Finding the biaxial strain in the (0001) plane at which MgZn2Cd3S6 (P3m1) reaches a target volume per atom

Here is how I found the biaxial strain in the (0001) plane at which MgZn2Cd3S6 (P3m1) has a volume per atom of 23.26 Å³, to within 0.06 Å³. All runs were done with PBE in VASP. Bear in mind that the calculations can be set up at -2, -1, 0, +1 and +2 % and at no other settings.

At +1 %, the first calculation came out at 23.85 Å³. Since the value was too high and stretching a crystal usually gives it more volume, the sensible next step was −1 %. It gave 23.25 Å³. Since this lies within the tolerance, the search was complete after two runs. Exactly 23.26 Å³ would lie at about −0.97 %, going by an interpolation between the runs.